Here we search for the share of Hf replaced by V that gives HfB2 (P6/mmm) a longitudinal speed of sound of 6.9 km/s, with a tolerance of 0.1 km/s, by running PET-OMAD-S calculations in UPET 0.3.1. Runs are available at 0, 33.3, 66.7 and 100 % and at no other settings.

To begin, we try 0 %. The result is 6.7 km/s.

The value from the first run, made at the end of the range, is too low. The remaining settings all lie on one side, so 66.7 % comes next. It yields 8.5 km/s.

The runs at 0 % and 66.7 % fall on either side of the target. We therefore try 33.3 %, which lies between them, and get 7.4 km/s.

No setting reaches the target within the tolerance. The target of 6.9 km/s lies between the results for the neighbouring settings 0 % and 33.3 %, but neither result is close enough. The closest is 0 %, with 6.7 km/s. A straight line between the two results reaches the target at about 10 %.